Among 14 crystals of three elements, I search for a formation energy of -0.5972 eV/atom within 0.0800 eV/atom, using SevenNet-l3i5 in SevenNet for one candidate after another. I list below the mean nearest-neighbour distance of each candidate, as known from earlier calculations.

```
candidate         structure  mean nearest-neighbour distance (Å)
LiGaO2             P4_12_12                                1.885
In2SbAs               P-4m2                                2.762
CdHgS2                 P3m1                                2.583
In4As3P                Cmmm                                2.819
Ni3PtSi4             Pmc2_1                                2.314
Nb4AsP3                  C2                                2.553
Al5In2As7             I-4m2                                2.521
Al7Co4Ag3              P3m1                                2.532
LaCuO3     cubic perovskite                                2.097
BaTaS3             P6_3/mmc                                2.691
Al2CoIr              P4/mmm                                2.504
Na3AsSe3                R3c                                2.661
GaInN2                 P3m1                                2.018
Y6ZnAg                P-6m2                                3.260
```

In earlier results for crystals of three elements, the formation energy mostly rises with the mean nearest-neighbour distance, so a larger mean nearest-neighbour distance points to a higher formation energy. I picked candidates on that basis.

My first calculation is for Y6ZnAg and gives -0.0453 eV/atom. To bring the value down, I pick In2SbAs, with a smaller mean nearest-neighbour distance (2.762 Å), and get -0.1643 eV/atom. That is too high, so I take a crystal with a smaller mean nearest-neighbour distance next: Al7Co4Ag3, with 2.532 Å. It gives -0.0573 eV/atom. The result for Al7Co4Ag3 moved away from the target, against the rule of thumb, so the mean nearest-neighbour distance is not all that counts. I continue the search. Since the value is above the target, I choose Ni3PtSi4, whose mean nearest-neighbour distance is smaller at 2.314 Å. Its result is -0.5559 eV/atom. With this result, the search is complete. This is the crystal I was after.